Task: find the biaxial strain in the (001) plane that brings the volume per atom of NiPt3Si4 (Cmc2_1) to 14.03 Å³ (tolerance 0.02 Å³). Method: PBEsol, program: VASP. The calculations are restricted to the settings -3, -2, -1 and 0 %.

Starting at 0 % gives 14.18 Å³. The current result is too high. It is known that stretching a crystal usually gives it more volume. The search therefore moves to -2 %, which yields 13.88 Å³. From the last two runs, a straight line puts the target near -1.0 %. Taking the closest setting, -1 %, gives 14.02 Å³. The result lies within the tolerance, and the search stops here, after three runs.

The runs described above are listed below in the order in which they were made.

| strain (%) | volume per atom (Å³) |
|---|---|
| 0 | 14.18 |
| -2 | 13.88 |
| -1 | 14.02 |